**Selecting from crystals of space group Cm by volume per atom**

Target: a volume per atom of 25.899 Å³ ± 0.800 Å³, sought among 16 crystals of space group Cm. Each candidate is a separate SevenNet-l3i5+D3(BJ) calculation in SevenNet 0.13.0.

Each candidate's mean atomic mass, known in advance, is as follows.

| candidate | mean atomic mass (u) |
|---|---|
| Al2GaIn3Sb6 | 100 |
| InCdAgSe3 | 95 |
| In6Te5S | 113 |
| Al2GaInN4 | 37 |
| Bi2Sb2Se3S3 | 99 |
| Mg2ZnHgSe4 | 79 |
| In2SiGeO7 | 40 |
| HfIn2SiO7 | 50 |
| Mg3Zn2CdTe6 | 90 |
| Sb6Te6Se2S | 112 |
| CdSnO2 | 66 |
| MgCd2HgTe4 | 120 |
| TaNbAl2O8 | 38 |
| GaIn2Se2S | 82 |
| Bi2Sb2Te5S | 133 |
| MoSeS | 69 |

Earlier work on crystals of space group Cm suggests that their mean atomic masses and volumes per atom mostly rise together, a higher mean atomic mass going with a larger volume per atom. That guided the selection here.

Starting with Al2GaInN4, the calculated volume per atom is 11.896 Å³. With the result too low, the next choice is Mg3Zn2CdTe6, which has a higher mean atomic mass (90 u). The calculation gives 31.796 Å³. To bring the value down, a candidate with a lower mean atomic mass is needed. CdSnO2, whose mean atomic mass is 66 u, gives 18.844 Å³. Draw a straight line through the last two results. It reaches the target near a mean atomic mass of 79 u. The closest remaining candidate is Mg2ZnHgSe4 (79 u), and it gives 25.997 Å³. This crystal meets the target within the tolerance, and the search finished after four runs.